# Dependence of the mean nearest-neighbour distance of SiSn (wurtzite) on pressure

The target is a mean nearest-neighbour distance of 2.5402 Å for SiSn (wurtzite), to within 0.0020 Å. The setting varied is pressure, and each run uses LDA in CP2K. The data cover the settings 0, 1, 2 and 4 GPa and no others.

At 0 GPa, the starting point, the result is 2.5571 Å. At this point the value is too high. From physics, pressure usually brings the atoms closer together, so 1 GPa comes next, with a result of 2.5446 Å. A further step in the same direction, to 2 GPa, returns 2.5333 Å. No setting meets the target. Neighbouring settings 1 GPa and 2 GPa give results on either side of 2.5402 Å, both outside the tolerance. Of the two, 1 GPa comes closest with 2.5446 Å, and a linear interpolation places the target at about 1.4 GPa.